### Finding the biaxial strain in the (001) plane that gives FeC5O5 (C2/c) the wanted strain normal to the plane

For FeC5O5 (C2/c), I'm looking for the biaxial strain in the (001) plane that gives a strain normal to the plane of 1.9 % ± 0.2 %, using r2SCAN+D3(BJ) in the unnamed plane-wave code. The runs are limited to the following settings: -2, -1, +1 and +2 %.

Starting point −1 %, result 0.9 %.

The value so far is too low. Since a crystal that is stretched in a plane usually gets thinner across it, the next run goes to −2 %, which gives 1.9 %. With 1.9 % at −2 %, the target is met. The search took two runs in all.